To find out which pressure brought the change in volume per atom of MoSiC2 (P3m1) to −4.66 % (within 0.20 %), I did a series of calculations in the unnamed plane-wave code with r2SCAN. The set of settings open to calculation was 4, 8, 12 and 16 GPa, and nothing else.

The starting point was 8 GPa, and the run there gave −3.26 %. Too high, and one point was not enough to know the direction. A second run at 16 GPa gave −6.06 %. From a linear estimate based on the last two runs, the target lay at about 12.0 GPa. I used 12 GPa, the nearest setting available, and got −4.71 %. Since that was close enough to −4.66 %, no further runs were needed.